MnFe4Co2 (Fmm2): solving for the biaxial strain in the (001) plane that yields a given density

We want to find the biaxial strain in the (001) plane at which MnFe4Co2 (Fmm2) has a density of 8.047 g/cm³, give or take 0.010 g/cm³. The runs use MACE-MPA-0 in MACE. Calculations are possible at -0.8, 0, +0.8 and +1.6 %, and at no other settings.

Our first setting is 0 %, which gives 8.133 g/cm³. So far the value is too high, and stretching a crystal usually lowers its density. That points to +1.6 % as the next setting, and it gives 7.967 g/cm³.

From the last two runs, a linear estimate lands at about +0.83 %. The closest setting we have is +0.8 %. There the value is 8.048 g/cm³. Since the value is within the tolerance, the workflow stops at this point.

Every run so far appears in the table below, in the order in which it was made.

| strain (%) | density (g/cm³) |
|---|---|
| 0 | 8.133 |
| 1.6 | 7.967 |
| 0.8 | 8.048 |